Screening films that contain magnesium for a target electron affinity

This memo tracks a search over 17 films that contain magnesium. Target electron affinity: 3.470 eV, within 0.090 eV. Runs use PBE in Quantum ESPRESSO, one crystal at a time. Band gap for each candidate, known from earlier calculations:

| candidate | crystal structure | film | band gap (eV) |
|---|---|---|---|
| Mg2BeCd2Te5(11-20) | R3m | 9.0 Å | 1.93 |
| MgBeO2(11-20) | P3m1 | 4.5 Å | 3.29 |
| Mg2SO(110) | P4/mmm | 19.4 Å | 3.06 |
| Mg2SiSnN4(100) | I-4 | 4.7 Å | 0.73 |
| MgZnTe2(11-20) | P3m1 | 8.9 Å | 2.18 |
| MgZnCdTe3(11-20) | P3m1 | 4.5 Å | 2.32 |
| MgCd4TeS4(100) | I-4m2 | 6.4 Å | 1.07 |
| MgCd4Se5(11-20) | R3m | 8.7 Å | 1.53 |
| MgZnO2(010) | C2/m | 4.6 Å | 0.19 |
| SrMgF4(010) | Cmc2_1 | 14.7 Å | 6.32 |
| MgSiN2(100) | Pna2_1 | 13.3 Å | 2.22 |
| MgSnPb4S6(110) | P2/m | 3.6 Å | 0.28 |
| Mg2TeS(010) | Cm | 10.8 Å | 2.29 |
| Sr2MgWO6(100) | I4/m | 8.4 Å | 1.94 |
| BaMg2P2(11-20) | P-3m1 | 8.8 Å | 1.52 |
| MgZn4Te4Se(100) | Imm2 | 4.4 Å | 1.89 |
| MgCd3O4(010) | Cm | 7.1 Å | 1.10 |

In earlier results for films that contain magnesium, band gap and electron affinity mostly move in opposite directions. A larger band gap points to a smaller electron affinity. The next candidate is picked on that basis. Run 1 is MgCd4TeS4(100). The electron affinity comes out at 4.054 eV. Too high. We choose MgZnTe2(11-20), with a larger band gap of 2.18 eV. It gives 3.420 eV. The target was 3.470 eV. This crystal meets it, so the search stops.